# Adjusting the biaxial strain in the (111) plane until Nb4AlTe8 (F-43m) has the wanted in-plane stress

For Nb4AlTe8 (F-43m), I look for the biaxial strain in the (111) plane at which the in-plane stress comes to −2.72 GPa, within 0.40 GPa, using PET-OMAD-S in UPET 0.3.1. Keep in mind that the setup allows -3, -1.5, +1.5 and +3 % and nothing else.

My first run is at −3 %. It gives −3.55 GPa. So far the value comes out too low. I choose +1.5 % next because more stretching needs more tensile stress, and it gives 1.37 GPa.

Since the runs at −3 % and +1.5 % bracket the target, I run −1.5 % in between and get −1.58 GPa. Although −2.72 GPa falls between the results for the neighbouring settings −3 % and −1.5 %, neither of them comes within the tolerance, so the search ends without a match. Of the two, −3 % comes closest with −3.55 GPa, and interpolating linearly between them puts the target near −2.4 %.

I put all the runs described so far into the following table, in the order I made them.

```
strain (%)  in-plane stress (GPa)
−3                          −3.55
1.5                          1.37
−1.5                        −1.58
```